Using PBEsol in VASP 6.6.1, we look for the biaxial strain in the (100) plane that brings the density of WMo (Cmmm) to 14.63 g/cm³, within 0.04 g/cm³. You may choose only among -2, -1, 0, +1 and +2 %, since no other settings can be run.

As a starting point, we take -1 %. The result is 15.14 g/cm³. At this point the value is too high. It is known that stretching a crystal usually lowers its density, so the search moves to +1 %. The result there is 14.75 g/cm³. Following a straight line through the last two points, the target should lie near +1.6 %. So the next run is at +2 %, the closest setting, and gives 14.56 g/cm³. Here the search stops without success. The results for the neighbouring settings +1 % and +2 % fall on opposite sides of 14.63 g/cm³, and both miss the tolerance. The closer one is +2 %, at 14.56 g/cm³. A straight-line estimate between them gives about +1.6 %.